**Search among crystals of space group R3 for a given Debye temperature**

Goal: among 8 crystals of space group R3, find one with a Debye temperature of 559.5 K within 9.0 K. The Debye temperature is computed with SevenNet-0 in SevenNet 0.13.0 for one candidate after another.

I collected the mean nearest-neighbour distance of the candidates from earlier calculations in the following table.

```json
[
  {"candidate": "In3SbO6", "mean nearest-neighbour distance (Å)": 2.18},
  {"candidate": "MgHfCdGeO6", "mean nearest-neighbour distance (Å)": 1.99},
  {"candidate": "Li7HfO6", "mean nearest-neighbour distance (Å)": 1.96},
  {"candidate": "Sc2AlGa3In2O12", "mean nearest-neighbour distance (Å)": 1.97},
  {"candidate": "AlInO3", "mean nearest-neighbour distance (Å)": 1.97},
  {"candidate": "Mg2HfSiO6", "mean nearest-neighbour distance (Å)": 1.90},
  {"candidate": "ZrTiMn2O6", "mean nearest-neighbour distance (Å)": 2.03},
  {"candidate": "In3AsO6", "mean nearest-neighbour distance (Å)": 2.10}
]
```

Earlier results for crystals of space group R3 show that those with a larger mean nearest-neighbour distance mostly have a lower Debye temperature. This relation guides the choice among the candidates.

Starting with ZrTiMn2O6, I obtain a Debye temperature of 438.3 K. Below the target, so next comes Mg2HfSiO6, whose mean nearest-neighbour distance is smaller at 1.90 Å. It gives 580.5 K. Since the result is above the target, I picked a crystal with a larger mean nearest-neighbour distance: Li7HfO6, at 1.96 Å. It gives 507.1 K. Search status: ended without a candidate. The guiding rule, applied to the results so far, places the wanted mean nearest-neighbour distance between 1.90 Å and 1.96 Å. None of the candidates I have not yet tried lies in that window. For reference, the closest value I obtained was 580.5 K, for Mg2HfSiO6.